# A target density among crystals with the rock-salt structure

Among 13 crystals with the rock-salt structure, the aim is to find one whose density equals 7.15 g/cm³ to within 0.20 g/cm³. Candidates are calculated one after another with revTPSS in VASP.

The table below lists each candidate together with its mean atomic mass, which is known beforehand.

| candidate | mean atomic mass (u) |
|---|---|
| CaSe | 59.52 |
| NbN | 53.46 |
| LuS | 103.52 |
| NaCl | 29.22 |
| NdO | 80.12 |
| PbS | 119.63 |
| PbSe | 143.09 |
| LaP | 84.94 |
| PbTe | 167.40 |
| AlN | 20.49 |
| LaN | 76.46 |
| CuSe | 71.26 |
| InP | 72.90 |

Within crystals with the rock-salt structure, earlier results link a higher mean atomic mass to a higher density in most cases. The candidates are chosen accordingly. Starting with NaCl, the density is found to be 2.14 g/cm³. The result lies below the target. The search therefore moves to PbS, whose mean atomic mass is higher at 119.63 u, and obtains 7.56 g/cm³. A straight line through the last two results places the target at a mean atomic mass of about 112.79 u. Of the remaining candidates, LuS comes closest with 103.52 u, and it gives 8.99 g/cm³. Contrary to the rule of thumb, LuS lies further from the target than the previous candidate. Other factors besides the mean atomic mass evidently matter, and the search goes on. To bring the value down, the next candidate is CuSe, with a lower mean atomic mass of 71.26 u. Its result is 7.28 g/cm³. This crystal matches the target 7.15 g/cm³, so the search stops here after four runs.